Among 12 crystals of space group C2, we calculate the band gap of one candidate at a time with PBEsol in VASP 6.6.1, looking for one within 0.1 eV of 1.2 eV.

Each candidate's mean atomic mass is known in advance, as the table shows:

```
candidate     mean atomic mass (u)
V2Pb3O8                       65.5
Zn3CuSiSn3P8                  55.7
ZnHgSnSe2S2                   86.7
Cd2Ge2Sb3P                    95.8
Zn6TeSe3S2                    68.4
GeSnTe2                      111.6
Ba4Si7Ge                      68.2
Ga3In2N5                      50.9
Cd2Si2AsP3                    56.1
Mg2ZnCdW4O16                  50.7
ZrTi2O6                       31.4
CdAg2SiSe2S2                  72.3
```

The choice is guided by a pattern seen earlier in crystals of space group C2. Those whose mean atomic mass is higher mostly have a smaller band gap. First up is Cd2Ge2Sb3P, and its band gap is 0.0 eV. Since the value falls short, we look for a lower mean atomic mass and choose Zn6TeSe3S2, with 68.4 u. Its result is 1.3 eV. With this result, the search is over: this is the crystal we wanted, found after two runs.